# Finding a crystal with a chosen volume per atom among crystals of space group Pmn2_1

We have 9 crystals of space group Pmn2_1 and want one with a volume per atom of 26.64 Å³, give or take 0.60 Å³. The volume per atom is calculated with SCAN, using VASP, for one crystal at a time. The table below lists the mean atomic mass of each candidate, which is already known.

| candidate | mean atomic mass (u) |
|---|---|
| SnSiO4 | 35.1 |
| InBAsP | 57.9 |
| Al2AsP | 40.0 |
| Ga2AsP | 61.3 |
| AlHO2 | 15.0 |
| AlInAsP | 61.9 |
| GaInAs2 | 83.6 |
| Al2SbAs | 62.7 |
| In2AsP | 83.9 |

Earlier results for crystals of space group Pmn2_1 show that those with a higher mean atomic mass mostly have a larger volume per atom. We use this to guide the choice.

The search starts at Al2SbAs, and the volume per atom we obtain is 25.91 Å³. To bring the result up, we pick a crystal with a higher mean atomic mass, namely GaInAs2 at 83.6 u. The calculation gives 25.39 Å³. The result for GaInAs2 moved away from the target, against the rule of thumb. So mean atomic mass is not all that counts, and we carry on with the search. Since we are below the target, we move to a higher mean atomic mass. The candidate is In2AsP (83.9 u), and it gives 26.80 Å³. This crystal meets the target of 26.64 Å³ within the tolerance, so it is the one we were looking for. The search took three runs.